Runs with PET-OMat-S in UPET are used to locate the share of Cr replaced by Al at which the Debye temperature of Cr2CdS4 (spinel) equals 324 K, within 3 K. Settings that can be run are limited to 0, 25, 50, 75 and 100 %.

Starting at 75 %, the result is 355 K.

Too high. One run does not show which way to go, so a second run at 25 %: 322 K.

That meets the target 324 K within tolerance. Search stopped after two runs.

Interpolation between runs puts exactly 324 K at about 28.0 %.